**NaCl (rock salt): setting the electron affinity by means of the thickness of a film with (110) faces**

To determine the thickness of a film with (110) faces at which NaCl (rock salt) attains an electron affinity of 1.71 eV, within 0.01 eV, a series of revPBE calculations was carried out in GPAW 26.7.0. The crystal structures used in these calculations had previously been relaxed with PBEsol. Calculations are available only at 4, 7.9, 11.9 and 15.8 Å, so the search is confined to these settings.

A first run at 15.8 Å produces 1.60 eV. With the first run placed at one end of the range of settings and its result too low, the remaining candidates all lay on one side, and the following run, at 11.9 Å, gave 1.65 eV.

Since the change was in the right direction but too small, a run at 4 Å follows, which gives 1.80 eV. With the target enclosed by the runs at 4 Å and 11.9 Å, the search continues at 7.9 Å, where the value is 1.71 eV. This is close enough to the target of 1.71 eV, and the search ended after four runs.